Goal: among 11 crystals of space group P4mm, find one with a Young's modulus of 78 GPa within 10 GPa. The Young's modulus is computed with PET-OMat-S in UPET 0.3.1 for one candidate after another.

The table below lists the volume per atom of each candidate from earlier calculations.

```
candidate   volume per atom (Å³)
ReMoO6                     13.88
MnNi4Pd2Pt                 12.93
TaAlCoPt                   14.11
HfWMo2N2                   12.63
VCr2WN2                    10.26
FeCo2Pd                    12.33
TiTaAlRu                   16.00
FeCo2Ni                    11.03
ZrHfAs3Se                  19.50
Al3AgPtRh                  14.95
Co3Au5                     15.43
```

Earlier results for crystals of space group P4mm show that those with a larger volume per atom mostly have a lower Young's modulus. This relation guides the choice among the candidates.

First run: FeCo2Ni, giving 207 GPa. Above the target, so next comes Al3AgPtRh, whose volume per atom is larger at 14.95 Å³. It gives 95 GPa. From the last two runs, a straight line reaches the target at a volume per atom of about 15.54 Å³. I took Co3Au5 (15.43 Å³), the nearest one left, and got 77 GPa. That is within tolerance of the target, so this is the crystal the search was for.